Goal for Bi2S3 (single layer): find the strain along a shortest lattice vector under uniaxial stress that gives a film height of 6.43 Å, to within 0.01 Å. Runs are done in CP2K 2026.2 at the LDA level. The available settings are 0, +1.5, +3 and +6 %, and no others can be run.

First run at +3 %: 6.51 Å. Since the value is too high and the trend is unknown, a test run follows at +6 %: 6.43 Å. This meets the target of 6.43 Å. Search ends.